Screening crystals of space group Ima2 for a target band gap

Goal: one of 11 crystals of space group Ima2 with a band gap of 0.99 eV, within 0.06 eV. Candidates are calculated singly with PBE in Quantum ESPRESSO 7.5.

Below, each candidate is listed with its mean atomic mass, which I already have.

| candidate | mean atomic mass (u) |
|---|---|
| HfWSi | 130 |
| Ta2NbCN2 | 82 |
| Ba2ZnBiSb | 134 |
| Ba2ZnBiAs | 125 |
| AlGaBiP | 84 |
| Al2GaInAsP3 | 51 |
| MgSnSb2 | 97 |
| GaAlN2 | 31 |
| Ba2ZnBiP | 116 |
| AlInP2 | 51 |
| Sr2In2O5 | 54 |

The choice follows what earlier results show for crystals of space group Ima2, namely that the band gap tends to fall as the mean atomic mass rises.

First I calculate Ba2ZnBiSb and get 0.25 eV. Since this falls short, the next candidate should have a lower mean atomic mass. I choose MgSnSb2, at 97 u, and get 0.00 eV. With MgSnSb2 the result went the wrong way, which shows that the mean atomic mass is not the only factor. I carry on. Since the value falls short, we chose Sr2In2O5, with a lower mean atomic mass of 54 u, and obtained 0.97 eV. The result lies within the tolerance, so this crystal is the one sought.